Runs with PBE in Quantum ESPRESSO are used to find the biaxial strain in the (11-20) plane at which the density of Mg2PBr (R3m) equals 2.414 g/cm³ within 0.006 g/cm³. Calculations are available only at the following settings: -3, -2, -1 and 0 %.

At -2 %, the result is 2.396 g/cm³. So far the result is too low. It is known that stretching a crystal usually lowers its density. The search therefore continues with -3 % and obtains 2.426 g/cm³. The search ends without a match. Settings -3 % and -2 % are neighbours, and their results enclose the target of 2.414 g/cm³, yet both miss the tolerance. Closest is -3 % at 2.426 g/cm³. Linear interpolation places the target near -2.6 %.